Crystals of three elements: matching a target maximum zone-centre phonon frequency without LO shift

Which of 12 crystals of three elements has a maximum zone-centre phonon frequency without LO shift of 607.47 cm⁻¹, within 30.00 cm⁻¹? Each candidate is calculated in turn. The calculations use MACE-MPA-0 in MACE.

For each candidate, the mean nearest-neighbour distance is known from previous calculations. The table collects these values.

| candidate | structure | mean nearest-neighbour distance (Å) |
|---|---|---|
| NbGaSi2 | P2_1 | 2.61 |
| Hg2PbS3 | P-3m1 | 2.83 |
| TaAl3Cu2 | P4mm | 2.62 |
| NaMnF3 | cubic perovskite | 2.28 |
| MgTiO3 | cubic perovskite | 2.08 |
| ZnAl2O4 | I4/mmm | 1.80 |
| Si3Sn9O16 | C222 | 1.93 |
| Ga2NiAg | Amm2 | 2.51 |
| NaYBi | I4/mmm | 3.11 |
| PbSnS2 | R-3m | 2.95 |
| CaSO4 | Cmcm | 1.63 |
| TiWO5 | Amm2 | 1.91 |

Earlier results for crystals of three elements show a trend. Those with a larger mean nearest-neighbour distance mostly have a lower maximum zone-centre phonon frequency without LO shift. This guides the choice. The rule applies only to crystals of three elements. A first calculation for NaMnF3 gives 460.17 cm⁻¹. This lies below the target. The search moves to a smaller mean nearest-neighbour distance. The candidate is Si3Sn9O16 (1.93 Å), and it gives 648.36 cm⁻¹. A linear estimate from the last two results points to a mean nearest-neighbour distance near 2.01 Å. The closest candidate left is MgTiO3, with 2.08 Å. Its result is 615.44 cm⁻¹. That is the crystal looked for. No further candidates are needed.